### Finding the shear strain ε_xy that gives C (diamond) its wanted energy above the undeformed crystal

At which shear strain ε_xy does the energy above the undeformed crystal of C (diamond) reach 3.5 meV/atom, within 0.7 meV/atom? Calculations with LDA in the unnamed plane-wave code answer this. The available runs use +0.29, +0.57, +0.86, +1.14, +1.43, +1.71 and +2 %, and nothing lies in between.

The search begins at +1.43 %, which gives 8.4 meV/atom.

At this point the value is too high. The next run uses +0.57 %, because the energy rises as the crystal is deformed further, and it gives 1.4 meV/atom.

The target lies between the results at +0.57 % and +1.43 %, so the next run is at +1.14 %, between them. It gives 5.3 meV/atom.

The target falls between the values at +0.57 % and +1.14 %. We therefore choose +0.86 %, between the two, and get 3.1 meV/atom.

The result falls within the tolerance, which completes the search.

We now gather the runs described so far into one table, keeping the order in which they are carried out.

| strain (%) | energy above the undeformed crystal (meV/atom) |
|---|---|
| 1.43 | 8.4 |
| 0.57 | 1.4 |
| 1.14 | 5.3 |
| 0.86 | 3.1 |